## The volume per atom across crystals that contain iron and the crystal closest to a target

Out of 10 crystals that contain iron, we want the one with a volume per atom of 11.3 Å³, within 0.2 Å³. Candidates are calculated in turn with SCAN, using GPAW. The mean atomic mass of each candidate is already known and listed here.

| candidate | structure | mean atomic mass (u) |
|---|---|---|
| FeMoP2 | P-3m1 | 53.4 |
| Fe6SiSn2 | P-62m | 66.7 |
| Fe6SiGe2 | P-62m | 56.5 |
| Fe6SiGeSn | P-6 | 61.6 |
| FeRh | CsCl type | 79.4 |
| VFeP | half-Heusler | 45.9 |
| FePd | CsCl type | 81.1 |
| Mg2FeH6 | Fm-3m | 12.3 |
| MnFe | WC type | 55.4 |
| FePt | CsCl type | 125.5 |

The choice follows a trend seen for crystals that contain iron. Earlier results show that a higher mean atomic mass mostly comes with a larger volume per atom.

First up is FePd, which gives 13.9 Å³. Too high, which points to a lower mean atomic mass. VFeP, at 45.9 u, gives 12.4 Å³. Drawing a line through the last two points, the target sits near a mean atomic mass of 20.1 u. Mg2FeH6 comes closest with 12.3 u and gives 7.1 Å³. Look at the interval first. The rule and the results put the wanted mean atomic mass between 12.3 u and 45.9 u. Then look at what is still untried: none of it lands in that interval. That leaves VFeP as the closest result, at 12.4 Å³, after three runs.